### A screen of crystals of space group P4/mmm that contain oxygen by volume per atom

This brief searches 10 crystals of space group P4/mmm that contain oxygen for one whose volume per atom is 15.3 Å³, to within 0.3 Å³. Each candidate is calculated in turn with PBEsol, using VASP 6.6.1. The candidates and their known values of the mean atomic mass are given below.

| candidate | mean atomic mass (u) |
|---|---|
| SrMg3O4 | 28 |
| Ta4O | 148 |
| LaBi2ClO4 | 82 |
| LiAuO4 | 45 |
| SrZrO3 | 45 |
| CoNiO2 | 37 |
| Ga2GeO4 | 39 |
| Ba2TiO4 | 55 |
| Cu2O3 | 35 |
| TaNbO6 | 46 |

For crystals of space group P4/mmm that contain oxygen, earlier results suggest that the mean atomic mass and the volume per atom tend to rise together. Candidates with a higher mean atomic mass are therefore expected to have a larger volume per atom.

We start with LaBi2ClO4, which gives 17.5 Å³. This is too high, so a crystal with a lower mean atomic mass is tried next: TaNbO6, whose mean atomic mass is 46 u. It gives 15.1 Å³. This is the crystal that was sought, and no further candidates need to be checked.